Minimum direct gap of Ba2SrTi3O9 (Cm) and the biaxial strain in the (001) plane required for a given value

The minimum direct gap of Ba2SrTi3O9 (Cm) is to be brought to 2.724 eV, within 0.009 eV, by adjusting the biaxial strain in the (001) plane. Each run is an rSCAN calculation in VASP. The crystal structures had previously been relaxed with r2SCAN. The settings open to calculation are restricted to -1, -0.5, 0, +0.5 and +1 %.

The initial run is made at +0.5 % and gives 2.784 eV.

With the value too high and only one run available, the direction is unknown, and a second run at 0 % returns 2.776 eV.

Further along in the same direction, at −0.5 %, the result is 2.729 eV.

The result meets the target within the tolerance, and the search stops here, after three runs.